**Screening of crystals that contain sulfur for a given maximum zone-centre phonon frequency without LO shift**

Calculations with SevenNet-0+D3(BJ) in SevenNet are used to find which of 11 crystals that contain sulfur has a maximum zone-centre phonon frequency without LO shift of 339.8 cm⁻¹ to within 3.0 cm⁻¹, treating one candidate at a time. The following table lists the candidates with their previously known mean atomic mass.

```
candidate   structure  mean atomic mass (u)
Ga4TeSeS2         R3m                    69
Zn5Pb2Te6S        R3m                   110
Zr3HfS8         P-43m                    59
Mo2TeSeS2          Pm                    77
Mg2Zn5Te6S        R3m                    84
GeSn3Se7S          Pm                    84
Sn3Se5S          P3m1                    87
TiSnS4           P3m1                    49
BiSb3Te3S3         Cm                   105
Ga3InS4          P3m1                    57
Ga2In2SeS3         Cm                    68
```

Earlier results for crystals that contain sulfur show that those with a higher mean atomic mass mostly have a lower maximum zone-centre phonon frequency without LO shift. This guides the choice of candidates.

The first candidate is Ga4TeSeS2, with a calculated maximum zone-centre phonon frequency without LO shift of 294.4 cm⁻¹. To bring the result up, a candidate with a lower mean atomic mass is needed. The next calculation is for Ga3InS4, with a mean atomic mass of 57 u, and gives 323.8 cm⁻¹. Joining the last two results by a straight line places the target near a mean atomic mass of 50 u. Among the candidates left, TiSnS4 (49 u) is the closest, and its calculation yields 340.0 cm⁻¹. The result matches the target of 339.8 cm⁻¹ within the tolerance, so this crystal is the one sought, found after three runs.